### Tuning the density of MgNi3C (Pm-3m) by strain along [001] under uniaxial stress

Looking for the strain along [001] under uniaxial stress that gives MgNi3C (Pm-3m) a density of 6.380 g/cm³ (within 0.005 g/cm³). Using PBE in VASP. The available settings are -1.6, -0.8, 0, +0.8 and +1.6 %. Nothing in between can be run.

At 0 % the value is 6.329 g/cm³. Value too low at this point. Stretching a crystal usually lowers its density, so we try −0.8 % next. The run gives 6.354 g/cm³. A line through the last two points hits the target near −1.63 %. Closest option is −1.6 %. Got 6.380 g/cm³. Close enough to 6.380 g/cm³. Search done after three runs.

Run list, oldest first:

```
strain (%),density (g/cm³)
0,6.329
-0.8,6.354
-1.6,6.380
```